## Biaxial strain in the (11-20) plane required for a target volume per atom in YSc3O6 (R3)

For YSc3O6 (R3), the biaxial strain in the (11-20) plane that gives a volume per atom of 12.747 Å³ within 0.030 Å³ is determined with PBE, using Quantum ESPRESSO. Calculations can be carried out at 0, +1.5, +3 and +4.5 % and at no other settings.

A first run is made at 0 % and gives 12.518 Å³. Because stretching a crystal usually gives it more volume, and the value so far is too low, the search was moved to +3 %. A value of 12.943 Å³ was found.

The last two runs, joined by a straight line, point to about +1.6 %. The nearest setting that can be used is +1.5 %, where 12.735 Å³ is found. The result is close enough to 12.747 Å³, so the search is ended. In total, three runs were made.